**Finding the share of Te replaced by Se that gives PbTe (Cmcm) a chosen lattice parameter c**

Here we want to know what share of Te replaced by Se brings the lattice parameter c of PbTe (Cmcm) to 7.5431 Å, within a tolerance of 0.0200 Å. Each step is a calculation with r2SCAN using GPAW 26.7.0. In this tutorial, the only settings we can run are 0, 12.5, 50, 75 and 100 %.

To begin, a run at 12.5 % yields 7.8786 Å. Too high so far. One run is not enough to tell the direction, so the next calculation is at 0 %, giving 7.9249 Å. Wrong direction this time, so we go to the other side, to 50 %. The result is 7.7578 Å.

The direction was right, yet the step was too small. Going on to 75 % gives 7.6532 Å. Right direction, not far enough. So the next setting is 100 %, and the result is 7.5568 Å. That is within the tolerance of the target, so the search is finished.